This section asks which biaxial strain in the (111) plane gives AlAs (zinc blende) a phonon-limited electron mobility at 300 K of 434.2 cm²/(V s), within 3.0 cm²/(V s), and answers it with r2SCAN calculations in VASP 6.6.1. The mobility also draws on other calculations: HSE06 bands from VASP, and GGA electron–phonon couplings from Quantum ESPRESSO. Calculations can be done at -1, -0.5, 0, +0.5 and +1 % and at no other setting.

The first run, at −0.5 %, gives 485.4 cm²/(V s). The result exceeds the target, and a single run gives no direction. A second run at +0.5 % yields 465.6 cm²/(V s). The last step went the right way but not far enough, so the next run is at +1 %, further on. It gives 434.8 cm²/(V s). That meets the target: at +1 % the value is 434.8 cm²/(V s), after three runs.